Finding a crystal with a set net spin moment per atom among films that contain antimony

This search runs through 10 films that contain antimony one by one. It stops at a net spin moment per atom of 1.50 μB, within 0.06 μB. All calculations use PBE in VASP.

Earlier calculations supply the mean nearest-neighbour distance for each candidate. The table below gives them.

```
candidate	crystal structure	film	mean nearest-neighbour distance (Å)
Fe2Sb3P(010)	–	13 Å, P at the surface	2.4095
CrSb2(010)	Pnnm	13.8 Å	2.7309
FeSbO4(110)	I4_1md	9.4 Å	1.9169
ErSb(001)	rock salt	6.2 Å	3.1354
GdYSb2(11-20)	R-3m	4.4 Å	2.9854
GdFe2Sb2(101)	I4/mmm	7.5 Å	2.5464
Fe2Sb3As(010)	–	13 Å, As at the surface	2.4688
CrSb(11-20)	NiAs type	8.0 Å	2.6944
Cr2SbAs(11-20)	P-6m2	7.6 Å	2.5389
MnSb(11-20)	NiAs type	6.1 Å	2.7103
```

Earlier results cover films that contain antimony. In these, the net spin moment per atom is mostly larger where the mean nearest-neighbour distance is larger. The search uses this as a guide. GdFe2Sb2(101) is calculated first. It gives 2.41 μB. Too high. FeSbO4(110), with a smaller mean nearest-neighbour distance of 1.9169 Å, comes next. It yields 0.50 μB. The result is too low. Next is Fe2Sb3P(010), with a larger mean nearest-neighbour distance (2.4095 Å). It gives 0.16 μB. The result for Fe2Sb3P(010) moved away from the target. This goes against the rule of thumb. The mean nearest-neighbour distance alone does not decide the outcome. Since the value is too low, we choose Cr2SbAs(11-20), whose mean nearest-neighbour distance is larger at 2.5389 Å. The result is 1.45 μB. This crystal fits the requirement. No further candidates are needed.